Which of 10 crystals that contain mercury has a volume per atom of 13.547 Å³, within 0.600 Å³? Candidates are calculated one at a time, using r2SCAN in VASP.

The mean atomic mass of all candidates is already at hand:

| candidate | structure | mean atomic mass (u) |
|---|---|---|
| Mg2ZnCd2HgO6 | Cm | 53 |
| HgSnS2 | P-4m2 | 96 |
| ZnHgSb | P4/nmm | 129 |
| Hg2GeSnBi3P | P1 | 156 |
| Hg3SeS2 | P3m1 | 124 |
| MgHgO2 | P3m1 | 64 |
| SrHgO2 | Pnma | 80 |
| Be4HgTe5 | I-4 | 87 |
| Hg2SeS | R-3m | 128 |
| HgO | CsCl type | 108 |

Earlier results for crystals that contain mercury show a trend. Those with a higher mean atomic mass mostly have a larger volume per atom. This guides the choice. First up: Be4HgTe5, with a calculated volume per atom of 24.787 Å³. That is too high. The next candidate has a lower mean atomic mass: Mg2ZnCd2HgO6, at 53 u. It gives 14.039 Å³. This is the crystal that was looked for. The search took two runs.